Using r2SCAN+D3(BJ) in the unnamed plane-wave code, I searched for the pressure at which TaWAs2Cl2 (P-6m2) has a mean nearest-neighbour distance of 2.6006 Å, with a tolerance of 0.0010 Å. For this part of the report, the only settings that could be modelled were 0, 2, 4, 6 and 8 GPa.

I started at 0 GPa, which gives 2.6151 Å.

It is known that pressure usually brings the atoms closer together. As the result up to this point was too high, this pointed towards 4 GPa, which gave 2.6013 Å. This lies close enough to the target of 2.6006 Å, and the search was therefore stopped after two runs.